Among 9 crystals of four elements, one with an elastic constant C33 of 192.8 GPa, within 9.0 GPa, is sought. Calculations with MACE-MPA-0+D3(BJ) in MACE are run one candidate at a time.

We start from known values of the formation energy. Earlier calculations give them for all candidates, as listed below.

```
candidate    structure  formation energy (eV/atom)
Zr2TiSe3S3        P3m1                     -1.4108
YAlCO           P6_3mc                     -1.7701
Zr3Hf4TiS16      P-3m1                     -1.6300
Mg3ZnSi2O8       P-3m1                     -2.7541
ZrHf2Se5S         P3m1                     -1.4178
CdHgSeS           P3m1                     -0.4150
Ga4CdSb4S          R3m                     -0.2117
Cd2SiSnO6           R3                     -1.9109
LaLuAl2O6        P-3m1                     -3.4059
```

For crystals of four elements, earlier results link the formation energy and the elastic constant C33. A higher formation energy mostly means a lower elastic constant C33. The choice of candidates follows this rule.

1. For CdHgSeS, the first candidate, the calculated elastic constant C33 is 80.6 GPa.
2. Since the value is too low, we move to a lower formation energy. The candidate is ZrHf2Se5S (-1.4178 eV/atom), which gives 37.6 GPa.
3. The result for ZrHf2Se5S went the wrong way. The formation energy is clearly not the only factor. The search goes on. Since the value is too low, we move to a lower formation energy. The candidate is Mg3ZnSi2O8 (-2.7541 eV/atom), which gives 341.2 GPa.
4. By a linear estimate, the target needs a formation energy of about -2.1009 eV/atom. Among the remaining crystals, Cd2SiSnO6 is closest at -1.9109 eV/atom. Its result is 196.6 GPa.

This is the crystal we were looking for. No more candidates are needed.